At which biaxial strain in the (001) plane does the strain normal to the plane of SrSnO3 (I4/mcm) reach -0.938 %, within 0.200 %? We answer this with r2SCAN calculations in VASP. We can run calculations at -3, -1.5, +1.5 and +3 %, and at no other settings.

A first calculation at -1.5 % yields 1.059 %. It is well established that a crystal that is stretched in a plane usually gets thinner across it. With the current value too high, the sensible next choice is +3 %, and it yields -1.796 %. A straight line through the last two runs reaches the target at about +1.6 %. The nearest available setting is +1.5 %, which gives -0.953 %. The result falls within the tolerance, which completes the search in three runs.